Finding the biaxial strain in the (0001) plane that gives WS2 (P6_3/mmc) a chosen minimum direct gap

Our task is to find the biaxial strain in the (0001) plane that brings the minimum direct gap of WS2 (P6_3/mmc) to 2.058 eV, within 0.030 eV. Each trial is a calculation with TASK, run in GPAW. Before these calculations, each structure had been relaxed with PBE+D3(BJ). Runs can only be made at 0, +1.5, +3 and +4.5 %.

The search begins at +3 %, and this run gives 1.668 eV. We are below the target so far. To learn which way to go, we calculate at +1.5 % as well, which gives 1.858 eV.

Drawing a straight line through the last two results, we expect the target near -0.1 %. We run at 0 %, the closest setting available, and obtain 2.076 eV. We are now within the tolerance, and the search is complete.